We want the mean nearest-neighbour distance of Al2Ga2Sb3As (R3m) at 2.588 Å, within 0.002 Å, and need the share of Al replaced by In that gets us there. Method: r2SCAN, program: the unnamed code. The available settings are limited to 0, 16.7, 66.7, 83.3 and 100 %, and the answer must be sought among these.

Run 1 at 83.3 % gives 2.618 Å. Too high so far. To see which direction helps, a second run at 100 %: 2.630 Å. The last step went the wrong way, so next is 16.7 %, on the other side. It gives 2.588 Å. That matches 2.588 Å within the tolerance. Search finished.